In this part I wanted to find out which of 15 crystals of four elements has a density of 3.6 g/cm³, within 0.1 g/cm³. I calculated the density for one candidate at a time with LDA+U in SIESTA. For every candidate the mean atomic mass was known beforehand, as shown in the table.

| candidate | structure | mean atomic mass (u) |
|---|---|---|
| HfTiSn2O6 | Amm2 | 56 |
| Zr2HfTiO8 | C222 | 45 |
| MgTaVO6 | Cm | 39 |
| MgV2ZnF10 | C2 | 27 |
| NbVBi2O8 | I-4m2 | 57 |
| TiMn2SnO6 | R3 | 37 |
| Li8ZrSnO8 | Amm2 | 22 |
| Sr2ZrSnO6 | I4/m | 48 |
| Li8TiSnO8 | Amm2 | 19 |
| BaSr2Ti3O9 | P4/mmm | 40 |
| Li8GeSnO8 | Amm2 | 21 |
| Mg2TiSnO6 | R3 | 31 |
| SiGeSn2O8 | Cmm2 | 39 |
| HfTiSn2O8 | P-1 | 49 |
| Sr2TiSnO6 | I4/m | 44 |

Since earlier results for crystals of four elements show that a higher mean atomic mass mostly means a higher density, I used the mean atomic mass to decide where to look next.

For MgV2ZnF10, the first candidate, I got a density of 3.8 g/cm³.

To bring the result down, I went to Li8ZrSnO8, which has a lower mean atomic mass (22 u). Its result was 3.5 g/cm³.

This crystal matches the target of 3.6 g/cm³ within the tolerance, which ended my search.